**Finding the thickness of a film with (110) faces that gives AgGaS2 (I-42d) a chosen ionisation energy**

We want to find the thickness of a film with (110) faces at which AgGaS2 (I-42d) has an ionisation energy of 5.989 eV, give or take 0.020 eV. To get there we run PBE calculations in VASP 6.6.1. Keep in mind that runs are possible only at 4.1, 6.1, 8.2 and 10.2 Å, and at no other setting.

First we try 10.2 Å. The result is 5.952 eV.

Since the first run sat at one end of the range and its value was already too low, there is only one direction left to go. So we move to 6.1 Å, which gives 5.998 eV.

This result is close enough to the target of 5.989 eV, which ends the search.